# The strain along [001] under uniaxial stress at which MoSiGe (Cmmm) reaches a given uniaxial stress

To find the strain along [001] under uniaxial stress at which MoSiGe (Cmmm) has a uniaxial stress of 9.5 GPa (within 1.0 GPa), calculations were run with PET-MAD-S 1.6 using UPET. Calculations exist at -2.4, -1.2, +1.2 and +2.4 %. Settings in between were not run.

The first setting tried is +1.2 %, and the result is 4.6 GPa.

At this point the value is too low. The search continues on the side given by the fact that more stretching needs more tensile stress, which leads to +2.4 % and a result of 9.3 GPa. That lies close enough to the target of 9.5 GPa, so no further runs are needed.